## Finding the biaxial strain in the (11-20) plane at which LiNbO3 (R-3c) reaches a target mean nearest-neighbour distance

We sought the biaxial strain in the (11-20) plane at which the mean nearest-neighbour distance of LiNbO3 (R-3c) reaches 1.9950 Å, within 0.0004 Å, using PBE calculations in Quantum ESPRESSO 7.5. Runs can be carried out only at 0, +0.5, +1 and +1.5 %, with no intermediate settings.

We began at 0 %, which yields 1.9884 Å. So far the value is too low. It is known that stretching a crystal usually moves its atoms apart, and the search therefore continues with +0.5 %, for which we obtain 1.9940 Å. The value approaches the target but does not yet reach it. Going further, to +1.5 %, gives 1.9965 Å. According to a linear estimate from the last two runs, the target is reached at about +0.90 %. At +1 %, the closest available setting, we find 1.9953 Å. This value is within the tolerance, so the search ends after four runs.

For completeness, every run discussed in this section is collected in the following table in chronological order.

| strain (%) | mean nearest-neighbour distance (Å) |
|---|---|
| 0 | 1.9884 |
| 0.5 | 1.9940 |
| 1.5 | 1.9965 |
| 1 | 1.9953 |